Goal: find the biaxial strain in the (100) plane at which the mean nearest-neighbour distance of BaClF (P4/nmm) reaches 2.8105 Å, within 0.0020 Å. We run AM05 calculations in SIESTA 5.4.2. We can run the calculations only at -1.5, -1, -0.5 and 0 %.

The run at 0 % gives 2.8398 Å. So far the value is too high, and stretching a crystal usually moves its atoms apart. This points to −1 % as the next setting. It gives 2.8150 Å. The value moves toward the target but does not reach it, so we go further to −1.5 %: 2.8026 Å. The available settings offer no match. −1.5 % and −1 % are neighbours whose results enclose 2.8105 Å, and both miss it by more than the tolerance. The nearest is −1 %, which gives 2.8150 Å, and a straight line between the results crosses the target near −1.18 %.

The following table collects the runs above in chronological order.

```
strain (%)  mean nearest-neighbour distance (Å)
0                                        2.8398
−1                                       2.8150
−1.5                                     2.8026
```